**Finding the pressure that gives Al7As2P3N2 (Cm) the wanted lattice parameter a**

At which pressure does the lattice parameter a of Al7As2P3N2 (Cm) reach 11.9944 Å, within 0.0200 Å? To answer this, we ran PBEsol calculations in VASP. We only have calculations at 0, 1.5, 3 and 6 GPa, so those are the settings to choose from.

The search begins at 0 GPa, with a result of 12.1595 Å. The value so far is too high. Since pressure usually shortens the lattice parameters, the next setting to try is 1.5 GPa, which gives 12.1044 Å.

The last step went the right way but not far enough, so the next run goes further, to 3 GPa. It gives 12.0530 Å. A straight line through the last two runs reaches the target at about 4.7 GPa. The nearest available setting is 6 GPa, which gives 11.9598 Å. This search has no setting that works. The target of 11.9944 Å sits between the results for 3 GPa and 6 GPa, which are next to each other among the available settings, and neither is close enough. Of the two, 6 GPa comes nearest with 11.9598 Å. A linear interpolation gives about 4.9 GPa for the target.